Calculations in VASP with r2SCAN are used here. They should find the pressure at which ZrTiO4 (P-4m2) reaches a density of 5.459 g/cm³, within 0.020 g/cm³. For this search, the available settings are 0, 5, 10 and 20 GPa. Values in between cannot be calculated.

First try: 20 GPa. This gives 5.799 g/cm³. Our value is too high. Because pressure raises the density, the search moves toward 5 GPa. That run gives 5.452 g/cm³. It meets the tolerance. In total the search took two runs.